Which of 12 crystals that contain oxygen has a band gap of 1.41 eV, within 0.10 eV? We calculate the band gap for one candidate at a time, with SCAN in VASP 6.6.1. r2SCAN+rVV10 provides the relaxed structures. The calculations here start from them. The table gives the known mean atomic mass of each candidate.

| candidate | mean atomic mass (u) |
|---|---|
| CdSnBr2O2 (P4mm) | 70 |
| SrSnBr2O2 (P4mm) | 66 |
| Sn4Te2Se3S2O (Pm) | 87 |
| Sr3PbO4 (I4mm) | 67 |
| HfTi2GeO8 (Pmm2) | 40 |
| ZnWO4 (I4_1/a) | 52 |
| MgCdSn2O4 (P4mm) | 55 |
| GeSnO2 (P4/nmm) | 56 |
| Cr2SCl2O (Pmm2) | 37 |
| SnPbBr2O2 (P4mm) | 86 |
| CdSnO2 (Pmn2_1) | 66 |
| B2O3 (R-3c) | 14 |

For crystals that contain oxygen, earlier results link the two properties: when the mean atomic mass is higher, the band gap is mostly smaller. We choose candidates with this in mind. The search begins with B2O3, at a band gap of 5.31 eV. The result lies above the target. The next candidate needs a higher mean atomic mass. We take SrSnBr2O2 (66 u) and get 0.16 eV. Fit a straight line to the last two results. The target sits at a mean atomic mass of about 53 u. ZnWO4, with 52 u, is the best match left and yields 2.32 eV. A straight line through the two latest results points to a mean atomic mass near 58 u. The remaining candidate closest to this is GeSnO2 (56 u). The calculation yields 0.88 eV. The result lies below the target. The next candidate needs a lower mean atomic mass. We take MgCdSn2O4 (55 u) and get 1.36 eV. This is the crystal we are looking for, so the search ends.